For AlPd6BBi (P-6), I searched for the strain along [0001] under uniaxial stress that brings the volume per atom to 14.923 Å³ ± 0.008 Å³. All runs used PBEsol in CP2K 2026.2. I can only run calculations at the following settings: -3.6, -2.4, -1.2 and 0 %.

I began with a run at 0 %, which gave 14.979 Å³. The last value was too high. Because stretching a crystal usually gives it more volume, I chose −1.2 % for the next run, and it gave 14.941 Å³. The direction was right, the step too small. At −2.4 % I obtained 14.902 Å³. I found no setting that gives 14.923 Å³ within the tolerance. The settings −2.4 % and −1.2 % are adjacent, and their results lie on either side of the target without reaching it. Of the two, −1.2 % comes closest with 14.941 Å³. Interpolating linearly, the target would be reached at about −1.8 %.